I look for the biaxial strain in the (001) plane that gives LaCo2As2 (I4/mmm) a mean nearest-neighbour distance of 2.4914 Å, within 0.0020 Å. Method: LDA, run in CP2K. The available settings are -1.5, 0, +1.5 and +3 %, and nothing in between.

Starting point 0 %. Result: 2.4757 Å. Current result: too low. Because stretching a crystal usually moves its atoms apart, the next setting is +3 %. It gives 2.5096 Å. The last two points, joined by a straight line, put the target near +1.4 %. Closest available: +1.5 %. It gives 2.4927 Å. This result is within the tolerance, so no further runs are needed.

I collect all runs in the table below, earliest first.

```
strain (%)  mean nearest-neighbour distance (Å)
0                                        2.4757
3                                        2.5096
1.5                                      2.4927
```